Using MACE at the MACE-MPA-0 level, we search for the biaxial strain in the (001) plane at which the strain normal to the plane of MgAl3 (Cmmm) equals −2.722 % within 0.300 %. The set of settings at which runs were possible comprises -3, -1.5, +1.5 and +3 % and no others.

An initial calculation at +1.5 % yields −1.452 %. The current value is too high. As a crystal that is stretched in a plane usually gets thinner across it, the appropriate next setting is +3 %, for which the calculation returned −2.597 %. This falls within the tolerance, and the search is accordingly concluded.